# Searching films that contain sulfur for a target ionisation energy

Which of these 13 films that contain sulfur has an ionisation energy of 6.60 eV, within 0.08 eV? The ionisation energy is calculated for one candidate at a time with HSE06@PBE in GPAW. All structures had been relaxed with r2SCAN before these calculations. Earlier calculations give the band gap for each candidate:

| candidate | crystal structure | film | band gap (eV) |
|---|---|---|---|
| Na4SeS(101) | P4/mmm | 7.7 Å | 3.086 |
| SrSO3(010) | P2_1/m | 7.9 Å | 5.198 |
| SnS2(001) | Fd-3m | 5.3 Å | 2.221 |
| CdS(10-10) | NiAs type | 13.2 Å | 1.272 |
| Ca3SeS2(11-20) | P-6m2 | 4.0 Å | 3.741 |
| Pb2SeS(110) | P4/mmm | 12.0 Å | 1.714 |
| Zn3SeS2(11-20) | P3m1 | 7.7 Å | 3.353 |
| Zn4TeSe2S(100) | I-42m | 14.2 Å | 1.372 |
| HgPbS2(11-20) | R3m | 4.1 Å | 2.728 |
| Zn2CdSeS2(11-20) | P3m1 | 3.9 Å | 3.452 |
| KInS2(11-20) | R-3m | 3.9 Å | 3.574 |
| Pb4Te3S(100) | C2/m | 21.8 Å | 1.158 |
| MgCdS2(11-20) | P3m1 | 4.1 Å | 3.907 |

Among films that contain sulfur, a larger band gap has mostly gone with a higher ionisation energy in earlier results. That guides the choice here.

For Na4SeS(101), the first candidate, the calculation gives 4.66 eV. Since the result is too low, we turn to SrSO3(010), which has a larger band gap (5.198 eV). It gives 6.61 eV. That does it. SrSO3(010) gives 6.61 eV, close enough to 6.60 eV.